Here we search for the biaxial strain in the (001) plane that brings the strain normal to the plane of Si3Ge (Pmn2_1) to 0.785 % within 0.100 %, using MACE-MPA-0 in MACE 0.3.16. Only -1.5, -0.75, +0.75 and +1.5 % can be chosen as settings for a run.

We begin with +0.75 %, which gives -0.744 %. The current value is too low, and since a crystal that is stretched in a plane usually gets thinner across it, we choose -0.75 % for the next run. It yields 0.738 %. That is within the tolerance, and the search ends here.